The minimum direct gap of crystals that contain cadmium: a screening study

The task is to find, among 9 crystals that contain cadmium, one with a minimum direct gap of 2.150 eV, within 0.060 eV. Candidates are calculated one after another with PBE in Quantum ESPRESSO.

For each candidate, the mean nearest-neighbour distance is available from earlier calculations:

| candidate | structure | mean nearest-neighbour distance (Å) |
|---|---|---|
| Cd3Br2Cl2F2 | Fmmm | 2.4007 |
| Mg3Cd4Te6Se | R3m | 2.8014 |
| Cd6PbS7 | R3m | 2.5890 |
| Al6Cd4SO12 | I-43m | 1.8890 |
| MgZn3CdTe5 | R3m | 2.7085 |
| Cd6Te3Se2S | Cm | 2.6993 |
| ZnCd2Se2S | Cm | 2.4746 |
| Cd6Te5Se | P31m | 2.7958 |
| ZnCdSeS | Pmm2 | 2.4621 |

Earlier results for crystals that contain cadmium show that those with a larger mean nearest-neighbour distance mostly have a smaller minimum direct gap, and we use this to guide the choice.

We start with Cd6Te5Se, which gives 0.507 eV. Since the result is below the target, the next candidate should have a smaller mean nearest-neighbour distance. We choose Cd3Br2Cl2F2 (2.4007 Å), which gives 2.130 eV. That is within the tolerance, so the search ends with this crystal.